Which biaxial strain in the (0001) plane gives GaInSb2 (R3m) a density of 5.145 g/cm³, to within 0.020 g/cm³? Runs with PET-OMat-S in UPET settle the question. You can run the calculation only at -2.4, -1.2, 0, +1.2 and +2.4 %.

You start at 0 % and obtain 5.334 g/cm³. The current value is too high. From physics we know that stretching a crystal usually lowers its density, so +1.2 % is the sensible next choice. It yields 5.241 g/cm³.

From a linear estimate, the target lies at about +2.4 %. You run the nearest setting, +2.4 %, which gives 5.147 g/cm³. The value is within the tolerance, and the search ends after three runs.

The table below lists every run described above, in the order in which they were made.

| strain (%) | density (g/cm³) |
|---|---|
| 0 | 5.334 |
| 1.2 | 5.241 |
| 2.4 | 5.147 |